This search aims to identify, among 14 crystals that contain silicon, one whose minimum direct gap equals 0.37 eV within 0.09 eV. The minimum direct gap of each candidate is computed individually with revPBE in FLEUR. The crystal structures had been relaxed with PBEsol beforehand.

For all candidates, the mean atomic mass is available beforehand, as listed below.

| candidate | mean atomic mass (u) |
|---|---|
| SiC (P6_3mc) | 20 |
| Si3Ge5Sn2 (I-4m2) | 68 |
| SiGe (P3m1) | 50 |
| SiGe (wurtzite) | 50 |
| ZnSiN2 (P3m1) | 30 |
| Si2SnC3 (I-4m2) | 35 |
| RuSi (P2_13) | 65 |
| SiC3 (P-4m2) | 16 |
| CrSi2 (P6_422) | 36 |
| BaAlSiH (P3m1) | 48 |
| ZrSiC2 (P6_3mc) | 36 |
| TiSiC2 (P3m1) | 25 |
| Zn2SiO4 (spinel) | 32 |
| SrGaSiH (P3m1) | 47 |

In earlier results for crystals that contain silicon, the mean atomic masses and minimum direct gaps mostly move in opposite directions: a higher mean atomic mass goes with a smaller minimum direct gap. The search draws on this.

The first candidate is Si3Ge5Sn2, with a calculated minimum direct gap of 0.15 eV. As the value is too low, a candidate with a lower mean atomic mass is selected, namely RuSi, with 65 u. Its result is 0.33 eV. The result matches the target of 0.37 eV within the tolerance, so this crystal is the one sought, found after two runs.